# Finding the pressure at which NbW (Cmmm) has the desired maximum zone-centre phonon frequency without LO shift

Calculations with PET-OMat-S, run in UPET, are used to find the pressure that gives NbW (Cmmm) a maximum zone-centre phonon frequency without LO shift of 238.54 cm⁻¹ within 1.00 cm⁻¹. The runs are restricted to the settings 0, 3, 6, 9 and 12 GPa. Intermediate values cannot be computed.

At 0 GPa, the first calculation yields 218.49 cm⁻¹. Since the first run was made at an extreme setting and returned a value that was too low, the search can continue in one direction only. The next run used 3 GPa and gave 225.66 cm⁻¹.

A linear estimate through the two latest runs gives about 8.4 GPa. The run at the nearest setting, 9 GPa, yields 239.19 cm⁻¹. The result lies within the tolerance of the target value, so the search is complete after three runs.